### Identification of a crystal with a prescribed density among crystals of the NiAs type

Calculations with SevenNet-l3i5 in SevenNet 0.13.0 are used to find, among 11 crystals of the NiAs type, a crystal whose density equals 5.5 g/cm³ to within 0.2 g/cm³. Only one candidate is calculated at a time. The table below summarizes the mean atomic mass of each candidate, which does not need to be calculated.

```
candidate  mean atomic mass (u)
NiTe                         93
AuSn                        158
PdSi                         67
MnSb                         88
NiS                          45
BaS                          85
NiSe                         69
CuPt                        129
TiO                          32
ZnTe                         96
CuSn                         91
```

In earlier results for crystals of the NiAs type, the mean atomic mass and the density mostly increase together. This relation, limited to crystals of the NiAs type, served as a guide in the search. For MnSb, the first candidate, the density is calculated to be 7.2 g/cm³. With the result above the target, NiSe is selected next for its lower mean atomic mass of 69 u. This yields 7.4 g/cm³. The result for NiSe departs from the target despite the rule of thumb. Since the mean atomic mass is evidently not all that matters, the search is continued with the remaining candidates. A crystal with a lower mean atomic mass is required because the result lies above the target. NiS, with a mean atomic mass of 45 u, is calculated next and gives 5.7 g/cm³. This is within the tolerance of the target, 5.5 g/cm³, and this crystal is therefore identified as the one sought. The search ended after three runs.